Finding the strain along [001] under uniaxial stress at which ZnAl4Pt (I422) reaches a chosen transverse strain

Here I looked for the strain along [001] under uniaxial stress that gives ZnAl4Pt (I422) a transverse strain of 0.512 %, allowing a deviation of 0.050 %. All runs used PET-OMAD-S in UPET 0.3.1. Keep in mind that we can only run the calculations at -1.6, -0.8, +0.8 and +1.6 %, so the answer has to be one of those settings.

A first run at +0.8 % gives −0.286 %. The current result is too low, and a crystal that is stretched in one direction usually shrinks across it. Putting those two together, the next setting to try was −0.8 %. It gave 0.260 %.

The last two points, joined by a straight line, hit the target at about −1.54 %. The nearest setting to that is −1.6 %, which comes out at 0.530 %. That is close enough to 0.512 %, so no further runs were needed.